The task is to find, among 16 crystals that contain tin, a crystal with a band gap of 1.274 eV to within 0.100 eV. Each candidate is calculated in turn with MS2 in VASP. All structures had previously been relaxed with PBEsol, a different method from the one used for the properties. For each candidate, the mean atomic mass is already available, as shown in the following table.

| candidate | structure | mean atomic mass (u) |
|---|---|---|
| SnSiO4 | P2 | 35.13 |
| SnPbF4 | R-3m | 66.98 |
| Au2SnPbTe4 | I-4 | 153.78 |
| Sn4TeSe2S5 | Cm | 76.72 |
| Ag3Au3Sn2 | Pmm2 | 143.99 |
| SnO2 | P3_221 | 50.24 |
| Nd2HgSnO6 | P4/mmm | 70.38 |
| GeSn2C2 | R3m | 66.81 |
| CuAg2Sn | Heusler | 99.50 |
| Si2GeSnO8 | Immm | 31.29 |
| Si2GeSnO8 | P2 | 31.29 |
| Ge5SnN8 | Pm | 42.42 |
| TiSi2SnO8 | P3 | 29.23 |
| ZnSnP2 | I-42d | 61.51 |
| SrTi2SnS6 | P4/mmm | 49.44 |
| MoSn2 | P6_222 | 111.12 |

For crystals that contain tin, earlier results indicate that the band gap is mostly smaller where the mean atomic mass is higher, and the search made use of this.

For the first candidate, MoSn2, the calculation gives 0.405 eV.

With the result too low, the search moves to CuAg2Sn, whose mean atomic mass of 99.50 u is lower, and obtains 0.000 eV.

The result for CuAg2Sn runs against the rule of thumb and away from the target, indicating that the mean atomic mass does not fully determine it. The search proceeds. To raise the result, we choose a crystal with a lower mean atomic mass, GeSn2C2 at 66.81 u, which gives 0.000 eV.

This is too low, so a crystal with a lower mean atomic mass comes next: Si2GeSnO8 (Immm), whose mean atomic mass is 31.29 u. It gives 2.848 eV.

A linear estimate from the last two results places the target near a mean atomic mass of 50.92 u, so we take SnO2, the closest remaining candidate at 50.24 u, which yields 2.031 eV.

To bring the result down, we choose a crystal with a higher mean atomic mass, ZnSnP2 at 61.51 u, which gives 1.279 eV.

This is the crystal that was sought, and the search ends here.